The search described below seeks the strain along [0001] under uniaxial stress at which Si6Ge5Sn (P3m1) has a transverse strain of -0.406 %, within 0.040 %, with every run done with PBEsol in GPAW. Runs are available at -2, -1, +1 and +2 % and at no other settings, which means the setting in question can only be one of these.

At -2 %, the first value obtained is 0.405 %. It is known that a crystal that is stretched in one direction usually shrinks across it. With the current value too high, this pointed the search toward +1 %, and the run there gave -0.195 %. A straight line through the last two runs reaches the target at about +2.1 %, so the nearest available setting, +2 %, is taken next and gives -0.398 %. Since the value is within the tolerance, the search ends at this run, having used three runs in total.